Among 9 crystals that contain boron, we look for one with a formation energy of -0.22 eV/atom within 0.03 eV/atom. PBEsol calculations in VASP 6.6.1 handle one candidate after the other. Each candidate already has a volume per atom from earlier calculations. The table collects these values.

```
candidate         volume per atom (Å³)
Al2B2AsN3 (Amm2)                 12.21
SnBN2Cl (I-4m2)                  13.38
Ga5BP6 (P3m1)                    18.65
Ta2B (I4/mcm)                    13.38
GaBP2 (P-4m2)                    15.47
AlB2SbAsP (Cm)                   17.37
AlGaInBP4 (Cm)                   18.98
ScAlB2N4 (R3m)                    8.89
Ga3BSb4 (R3m)                    25.82
```

In earlier results, crystals that contain boron whose volume per atom is larger mostly show a formation energy that is higher. The choice of candidates relies on this.

1. For Ta2B, the first candidate, the calculation yields -0.56 eV/atom.
2. The result falls short of the target. We pick Ga5BP6, with a larger volume per atom of 18.65 Å³, and obtain -0.28 eV/atom.
3. From a straight line through the last two points, the target lies at a volume per atom near 19.78 Å³. The nearest remaining crystal, AlGaInBP4 at 18.98 Å³, returns -0.21 eV/atom.

The result falls within the tolerance of the target, so this crystal is the one sought, found after three runs.